The share of K replaced by Na required for a set volume per atom in KAu2 (P6_3/mmc)

Which share of K replaced by Na gives KAu2 (P6_3/mmc) a volume per atom of 21.0 Å³, to within 0.1 Å³? Calculations with PET-MAD-S 1.6 in UPET 0.3.1 are used to find out. Consider only 0, 25, 50, 75 and 100 %, since runs at any other setting are not possible here.

The run at 0 % returns 22.9 Å³. The first value is too high, and it was obtained at an end of the range. Only one direction is left. Setting 25 % gives 22.3 Å³. A linear estimate based on the last two runs gives about 79 %. At 75 %, the nearest available setting, the result is 21.0 Å³. The result is within the tolerance of the target value, so no further run is needed. The search took three runs.